# Mean nearest-neighbour distance of La2AlRuO6 (P4/mmm) as a function of pressure

Calculations with PET-MAD-S 1.6 in UPET 0.3.1 are used to find the pressure at which the mean nearest-neighbour distance of La2AlRuO6 (P4/mmm) comes to 2.053 Å, allowing a deviation of 0.001 Å. The available settings are restricted to 0, 1.5, 3 and 6 GPa, and no intermediate values can be computed.

The initial run is made at 0 GPa. It gives 2.061 Å. The value obtained so far is too high. Since pressure usually brings the atoms closer together, the next run is made at 1.5 GPa, which gives 2.056 Å.

Drawing a straight line through the two most recent results, one expects the target at roughly 2.4 GPa. At 3 GPa, the nearest setting to this, the value is 2.051 Å. For the neighbouring settings 1.5 GPa and 3 GPa, the results lie on either side of the target of 2.053 Å. Neither is close enough to it. A linear estimate puts the target at about 2.4 GPa, and the closest of the available settings is 3 GPa, which gives 2.051 Å.